### A target shear modulus among crystals of space group P-43m that contain selenium

Question: which of 9 crystals of space group P-43m that contain selenium has a shear modulus of 43.2 GPa, within 0.9 GPa? The shear modulus is calculated with PET-OMat-S in UPET 0.3.1, one candidate at a time. Table: mean nearest-neighbour distance for each candidate, from earlier calculations.

| candidate | mean nearest-neighbour distance (Å) |
|---|---|
| Hg4TeSe3 | 2.75 |
| Na3CaYSe4 | 2.83 |
| Zn4SeS3 | 2.38 |
| Zn4TeSe3 | 2.52 |
| ZnBe3Se4 | 2.29 |
| Cd4TeSe3 | 2.72 |
| NaLi4Ag3Se4 | 2.72 |
| Na3Li4AgSe4 | 2.77 |
| NaLi7Se4 | 2.62 |

Since earlier results for crystals of space group P-43m that contain selenium mostly pair a larger mean nearest-neighbour distance with a lower shear modulus, the search is guided by the mean nearest-neighbour distance. First candidate: Zn4TeSe3, with 25.8 GPa. Too low, so next a crystal with a smaller mean nearest-neighbour distance: ZnBe3Se4, at 2.29 Å. It gives 43.7 GPa. This is the crystal sought, and the search stops here after two runs.